# Finding the biaxial strain in the (001) plane that gives AlFe7 (I4/mmm) a chosen mean nearest-neighbour distance

This search asks which biaxial strain in the (001) plane gives AlFe7 (I4/mmm) a mean nearest-neighbour distance of 2.390 Å, with a tolerance of 0.001 Å. The answer comes from a series of calculations with LDA in the unnamed plane-wave code. Only 0, +1.2, +2.4 and +3.6 % are available as settings for the runs, and any answer must be chosen from among them.

A first run at 0 % gives us 2.374 Å.

Since the result so far is too low and since stretching a crystal usually moves its atoms apart, the sensible next step is +1.2 %. Running it gives 2.381 Å.

A straight line through the last two runs reaches the target at about +2.7 %. The nearest setting available is +2.4 %, and it gives 2.390 Å.

The result lies within the tolerance, which means the search is finished. Reaching 2.390 Å took three runs.